### Pressure as a means of fixing the density of SrTi2PbO6 (I-42m)

The question is at which pressure the density of SrTi2PbO6 (I-42m) comes to 7.02 g/cm³ to within 0.03 g/cm³. It is answered by calculations with MACE-MPA-0 in MACE. The protocol allows calculations at 0, 4, 8, 12 and 16 GPa and at no intermediate or further settings.

Starting at 0 GPa, the calculation yields 6.51 g/cm³.

At this stage the result is too low, and pressure raises the density. Setting 8 GPa is therefore run next. It gives 6.79 g/cm³.

Estimate (straight line through the last two runs): about 14.6 GPa. Next run at 16 GPa, nearest available. Result: 7.03 g/cm³.

The result agrees with the target of 7.02 g/cm³ to within the tolerance, so the search is complete after three runs.